**Target mean nearest-neighbour distance: a search among crystals of two elements**

The aim is to find, among 10 crystals of two elements, one with a mean nearest-neighbour distance of 2.0604 Å within 0.0200 Å. Candidates are calculated one by one using PBE in VASP 6.6.1.

For all candidates, the mean atomic mass is available in advance:

| candidate | structure | mean atomic mass (u) |
|---|---|---|
| Zn2Au3 | R-3m | 144 |
| CrGa4 | Im-3m | 66 |
| CuPd | P-3m1 | 85 |
| CrN | rock salt | 33 |
| PdRh | Pmmm | 105 |
| V2Cl | C222 | 46 |
| LiCu | CsCl type | 35 |
| LaPt5 | P6/mmm | 186 |
| InAs | zinc blende | 95 |
| AuPt4 | R-3m | 195 |

Among crystals of two elements, a higher mean atomic mass has mostly gone with a larger mean nearest-neighbour distance in earlier results. The search uses this to decide which candidate to try.

The search starts with CuPd. Its mean nearest-neighbour distance comes out at 2.5988 Å. Since the value is too high, CrN is tried next because of its lower mean atomic mass of 33 u. Its result is 2.0731 Å. This is the crystal the search was looking for, so it ends here.